## Finding a crystal of the required surface energy among films with (101) faces that contain silicon

We are looking for a crystal with a surface energy of 2.117 J/m², give or take 0.060 J/m², among 12 films with (101) faces that contain silicon. Each candidate is calculated in turn with PET-OMat-S, using UPET. From earlier work, the mean nearest-neighbour distance of each candidate is as follows.

```json
[
  {"candidate": "Zr2Si(101)", "crystal structure": "I4/mcm", "film": "6.2 Å", "mean nearest-neighbour distance (Å)": 2.72},
  {"candidate": "LaFe2Si2(101)", "crystal structure": "I4/mmm", "film": "15.0 Å", "mean nearest-neighbour distance (Å)": 2.40},
  {"candidate": "Cu2SiO4(101)", "crystal structure": "I-42m", "film": "3.9 Å", "mean nearest-neighbour distance (Å)": 1.70},
  {"candidate": "NiSi(101)", "crystal structure": "P4/mmm", "film": "10.1 Å", "mean nearest-neighbour distance (Å)": 2.41},
  {"candidate": "LaMn2Si2(101)", "crystal structure": "I4/mmm", "film": "7.4 Å", "mean nearest-neighbour distance (Å)": 2.45},
  {"candidate": "VMo4Si2Ge(101)", "crystal structure": "I4/mcm", "film": "10.8 Å", "mean nearest-neighbour distance (Å)": 2.54},
  {"candidate": "CoNiSi4(101)", "crystal structure": "P4/mmm", "film": "9.3 Å", "mean nearest-neighbour distance (Å)": 2.30},
  {"candidate": "NiRuSi4(101)", "crystal structure": "P4/mmm", "film": "6.4 Å", "mean nearest-neighbour distance (Å)": 2.33},
  {"candidate": "Re2Si(101)", "crystal structure": "I4/mmm", "film": "11.1 Å", "mean nearest-neighbour distance (Å)": 2.53},
  {"candidate": "CoIrSi4(101)", "crystal structure": "P4/mmm", "film": "6.4 Å", "mean nearest-neighbour distance (Å)": 2.32},
  {"candidate": "WSi2(101)", "crystal structure": "I4/mmm", "film": "6.0 Å", "mean nearest-neighbour distance (Å)": 2.56},
  {"candidate": "EuCo2Si2(101)", "crystal structure": "I4/mmm", "film": "7.3 Å", "mean nearest-neighbour distance (Å)": 2.35}
]
```

As a guide: in earlier results for films with (101) faces that contain silicon, a larger mean nearest-neighbour distance usually came with a higher surface energy. Starting with LaFe2Si2(101): 1.715 J/m². As the result is below the target, the next candidate should have a larger mean nearest-neighbour distance. VMo4Si2Ge(101), at 2.54 Å, comes out at 2.033 J/m². By a linear estimate the target sits at a mean nearest-neighbour distance of about 2.58 Å, so the next candidate is WSi2(101), with 2.56 Å, the nearest of those left. Result: 2.134 J/m². That matches the target of 2.117 J/m². Search closed after three runs.